At which pressure does the density of Cd2Bi (P6_3/mmc) come to 9.9 g/cm³, within 0.1 g/cm³? This is answered with PBE in Quantum ESPRESSO. The calculations cover only the settings 0, 1.5, 3 and 6 GPa.

The first setting is 1.5 GPa. It gives 9.2 g/cm³. The result so far is too low. Since pressure raises the density, the next setting is 3 GPa. It gives 9.4 g/cm³. A straight line through the last two points crosses the target at about 6.7 GPa. The run at 6 GPa, the nearest setting, gives 9.8 g/cm³. The result is close enough to the target. The search took three runs.